This entry searches 13 crystals that contain titanium for a formation energy of -1.627 eV/atom, within 0.070 eV/atom. Each candidate is calculated in turn with PET-OMAD-S in UPET.

Below is the mean nearest-neighbour distance for every candidate. These values were calculated earlier.

<table>
<tr><th>candidate</th><th>structure</th><th>mean nearest-neighbour distance (Å)</th></tr>
<tr><td>ZrTiN</td><td>Pmn2_1</td><td>2.135</td></tr>
<tr><td>Hf3Ti2MoN6</td><td>C2/m</td><td>2.154</td></tr>
<tr><td>TiNb3N4</td><td>Pm-3m</td><td>2.174</td></tr>
<tr><td>ZrTiSi2</td><td>Cmmm</td><td>2.625</td></tr>
<tr><td>Ti2N</td><td>R-3m</td><td>2.058</td></tr>
<tr><td>Zr3TiNb2N6</td><td>Pm</td><td>2.180</td></tr>
<tr><td>TiTa2NbGe4</td><td>I-4m2</td><td>2.579</td></tr>
<tr><td>ZrTi4N5</td><td>R-3m</td><td>2.123</td></tr>
<tr><td>Hf2TiN3</td><td>P-3m1</td><td>2.191</td></tr>
<tr><td>Ti2TaC3</td><td>P-3m1</td><td>2.164</td></tr>
<tr><td>TiNb3C4</td><td>Pm-3m</td><td>2.208</td></tr>
<tr><td>TiTaSi</td><td>P3m1</td><td>2.699</td></tr>
<tr><td>TiTaWC3</td><td>P3m1</td><td>2.170</td></tr>
</table>

Within crystals that contain titanium, the formation energy is mostly higher where the mean nearest-neighbour distance is larger. Earlier results show this trend. It guides which candidate comes next. TiNb3N4 is calculated first. It gives -1.369 eV/atom. This is too high. A crystal with a smaller mean nearest-neighbour distance is next: ZrTi4N5, with 2.123 Å. It gives -1.938 eV/atom. By a straight line through the last two results, the target lies at a mean nearest-neighbour distance of about 2.151 Å. Among those not yet calculated, Hf3Ti2MoN6 is closest, with 2.154 Å. Its result is -1.664 eV/atom. This crystal is the one sought. The search ends.